Which pressure gives SnPbTeSe (R3m) a mean nearest-neighbour distance of 3.0244 Å? We accept results within 0.0030 Å. The calculations use UPET 0.3.1 with PET-OMAD-S. The available settings are 0, 1, 2 and 3 GPa. Runs at any other setting are not possible.

We begin with 0 GPa and obtain 3.0484 Å.

So far the result is too high. Because pressure usually brings the atoms closer together, the next setting is 2 GPa. It gives 3.0063 Å.

Fit a straight line to the last two points. It predicts the target at about 1.1 GPa. So we try 1 GPa, which gives 3.0264 Å.

This is close enough to 3.0244 Å. The search ends after three runs.